### Identifying a crystal with a target minimum optical phonon frequency among crystals of space group Cm

The task was to identify which of 13 crystals of space group Cm has a minimum optical phonon frequency of 35.8 cm⁻¹ within 2.0 cm⁻¹. The minimum optical phonon frequency was computed successively for individual candidates with SevenNet-l3i5 in SevenNet 0.13.0. Values of the volume per atom from earlier calculations are collected for all candidates in the following table.

| candidate | volume per atom (Å³) |
|---|---|
| In8PN7 | 17.2 |
| TaNbAl2O8 | 12.2 |
| Al3In2CuO8 | 11.4 |
| AlGa5N6 | 11.6 |
| Cr3WMo2N6 | 9.3 |
| CoNiPd2 | 13.4 |
| CuAgGeS3 | 20.8 |
| ZnCdSn2O6 | 14.0 |
| Ga2In3Sb3As2 | 31.0 |
| MgZn2Cd3O6 | 14.5 |
| CrW2MoN4 | 9.8 |
| Ti7NiSi8 | 14.7 |
| MgZn4CdO6 | 13.1 |

Earlier results for crystals of space group Cm show that those with a larger volume per atom mostly have a lower minimum optical phonon frequency. This trend was used to guide the choice among the candidates.

We began with MgZn2Cd3O6, for which the minimum optical phonon frequency is 44.0 cm⁻¹.

Since the result is too high, Ti7NiSi8, whose volume per atom is larger at 14.7 Å³, was calculated next, giving 60.6 cm⁻¹.

The outcome for Ti7NiSi8 does not follow the rule of thumb, suggesting that the volume per atom accounts for only part of the variation. With the value above the target, the search moved to In8PN7, a crystal with a larger volume per atom (17.2 Å³), which gives 50.5 cm⁻¹.

Linear estimation from the two most recent results points to a volume per atom of about 20.8 Å³. Among the remaining crystals, CuAgGeS3, with 20.8 Å³, is closest and gave 46.0 cm⁻¹.

Fitting a straight line to the last two points, the target corresponds to a volume per atom near 29.0 Å³. Ga2In3Sb3As2, at 31.0 Å³, is the nearest candidate left and yields 36.5 cm⁻¹.

The result lies within the tolerance, and this crystal is therefore the one sought.